Goal: find the biaxial strain in the (001) plane at which the mean nearest-neighbour distance of Al2SbAs (P-4m2) reaches 2.518 Å, within 0.002 Å. Calculations with r2SCAN in VASP. Only -2, -1, 0, +1 and +2 % are open for calculation.

At 0 % the result is 2.537 Å. Current result: too high. Because stretching a crystal usually moves its atoms apart, −1 % is the setting to try next. The run gives 2.527 Å. A straight line through the last two runs reaches the target near −1.9 %. Nearest available setting −2 % gives 2.518 Å. This is within tolerance of the target, so the search ends.